Question: at what pressure is the mean nearest-neighbour distance of SnBi2P2I2 (R3m) equal to 2.8867 Å, within 0.0040 Å? Method: PBE+D3(BJ) calculations with Quantum ESPRESSO. The choice is limited to 0, 1.5, 3 and 6 GPa, the only settings at which runs can be made.

The search begins at 1.5 GPa, which gives 2.9122 Å.

Because pressure usually brings the atoms closer together, a value that is too high points to 3 GPa. That run gives 2.8894 Å.

So the answer is 3 GPa, where the result is 2.8894 Å. That took two runs.